I ask at which biaxial strain in the (0001) plane the density of NbMoCN (P3m1) reaches 8.446 g/cm³, within 0.030 g/cm³, and answer it with PBE calculations in Quantum ESPRESSO. Calculations can be done at -2.4, -1.2, 0, +1.2 and +2.4 % and at no other settings.

Beginning with 0 %, I get 8.289 g/cm³. Because stretching a crystal usually lowers its density, a value that is too low tells me which side to search. I choose −2.4 % and obtain 8.603 g/cm³. From the last two runs, a straight line points to about −1.2 %. At −1.2 %, the nearest available setting, the result is 8.442 g/cm³. This is within the tolerance, so I stop here.